Finding the share of O replaced by F that gives Ta2O5 (Cmmm) a target lattice parameter a

We want the lattice parameter a of Ta2O5 (Cmmm) to come to 3.8729 Å, give or take 0.0100 Å, and we look for the share of O replaced by F that does this. Each run is a PBE calculation in SIESTA. The available settings are 0, 5, 10 and 20 %, and no others can be used for a run.

Our first calculation is at 20 %. It gives 4.0755 Å. With the first run at one end of the range giving too high a value, the search can only continue toward the other end. The next step is 5 %, which yields 3.8984 Å. The last step went the right way but not far enough, so we go further, to 0 %. This gives 3.8668 Å. So the answer is 0 %, giving 3.8668 Å. It took three runs to get there.

The table below lists every run described above, in the order in which it was made.

```
share replaced (%)   a (Å)
20                  4.0755
5                   3.8984
0                   3.8668
```